Runs with PBE in GPAW 26.7.0 are used to find the strain along the line at right angles to a shortest lattice vector under uniaxial stress at which the minimum direct gap of GaS (single layer) equals 2.50 eV within 0.01 eV. Calculations are available only at the following settings: -0.5, 0, +0.5 and +1 %.

A first calculation at 0 % yields 2.45 eV.

The value is below the target, but the direction is not yet known, so we try +0.5 %. This gives 2.41 eV.

A straight line through the last two runs reaches the target at about -0.62 %. The nearest available setting is -0.5 %, which gives 2.50 eV.

With this value inside the tolerance, no further runs are needed.